### Matching a required change in volume per atom within a set of scandium-doped crystals that contain oxygen

Using r2SCAN in the unnamed plane-wave code, calculate the change in volume per atom of 11 scandium-doped crystals that contain oxygen one by one until one comes to 1.82 % within 0.10 %.

Earlier calculations already give the distance to the site's neighbours of every candidate. Listed below.

```
candidate  crystal structure                      defect  mean distance to neighbours (Å)
SrHfO3                  Pnma  Sc-doped, cell of 40 atoms                           2.0991
ZrHf3O8                 Amm2  Sc-doped, cell of 24 atoms                           2.0946
SrTiO3                I4/mcm  Sc-doped, cell of 40 atoms                           2.6702
TiO2                I4_1/amd  Sc-doped, cell of 30 atoms                           2.0667
CaCuO2                P4/mmm  Sc-doped, cell of 32 atoms                           2.3187
WO3                   P6/mmm  Sc-doped, cell of 24 atoms                           2.0503
CaMoO4                I4_1/a  Sc-doped, cell of 48 atoms                           2.2747
Sr3V2O8                 R-3m  Sc-doped, cell of 52 atoms                           2.2071
CaAl2O4               P2_1/m  Sc-doped, cell of 28 atoms                           2.3849
LiLa2FeO6                R-3  Sc-doped, cell of 40 atoms                           2.4713
HfGeO4                I4_1/a  Sc-doped, cell of 24 atoms                           2.2232
```

Guide for the search: among scandium-doped crystals that contain oxygen, the distance to the site's neighbours and the change in volume per atom have mostly moved in opposite directions in earlier results, a larger distance to the site's neighbours going with a smaller change in volume per atom. For Sc-doped HfGeO4, taken first, the calculated change in volume per atom is 0.34 %. Since the last result is too low, tried Sc-doped TiO2 (a smaller distance to the site's neighbours, 2.0667 Å) and got 1.80 %. This is the crystal sought (target 1.82 %). Search stopped after two runs.